For Nb3WTeSe7 (P3m1), we search for the biaxial strain in the (0001) plane that brings the mean nearest-neighbour distance to 2.591 Å, allowing a deviation of 0.001 Å. All runs use PBE+D3(BJ) in VASP 6.6.1. Only the following settings are available for runs: -1.5, -0.75, 0, +0.75 and +1.5 %.

The first run, at 0 %, gives 2.596 Å. Our current result is too high. We know that stretching a crystal usually moves its atoms apart, and this tells us to move to -0.75 %. There the value is 2.591 Å. That is within the tolerance, and the search is complete.